The transverse speed of sound across crystals of space group I-42m and the search for a match

Our target is a transverse speed of sound of 1.183 km/s, within 0.090 km/s, among 13 crystals of space group I-42m. Candidates are calculated one at a time with PET-MAD-S 1.6 in UPET. The mean atomic mass is already known for every candidate and is listed below.

```
candidate,mean atomic mass (u)
TiTl2CdTe4,135
BeAg2PbS4,70
LiMg2GaS4,32
NbV8MoSi6,48
LiCu2SbS4,48
Ag2HgSnSe4,106
Cu2AgSbSe4,84
Cu3AsS4,49
Ga4GeSb2Se,84
Li2HgPbTe4,117
Cu2HgPbTe4,131
ScAlIn2N4,45
MgZn3Se4,67
```

Earlier results for crystals of space group I-42m show that those with a higher mean atomic mass mostly have a lower transverse speed of sound, and we use this to guide the choice among them.

We begin with Ag2HgSnSe4, whose transverse speed of sound comes out at 1.276 km/s. The result exceeds the target, which points to a higher mean atomic mass. We therefore take Li2HgPbTe4 (117 u) and obtain 1.211 km/s. This is close enough to 1.183 km/s to satisfy the tolerance, and we take this crystal as the result.